Let us ask at what strain along [111] under uniaxial stress the mean nearest-neighbour distance of SrGe2PbO6 (Fm-3m) equals 2.051 Å, allowing a tolerance of 0.001 Å. The answer comes from calculations with LDA, made in SIESTA 5.4.2. Calculations are available only at the following settings: -1.5, -0.75, 0, +0.75 and +1.5 %.

The search starts at 0 %, where the calculation gives 2.061 Å. The value so far is too high. Since stretching a crystal usually moves its atoms apart, the next setting lies on the side that corrects this, and it is -1.5 %. It gives 2.051 Å. That is within the tolerance, and the search stops here.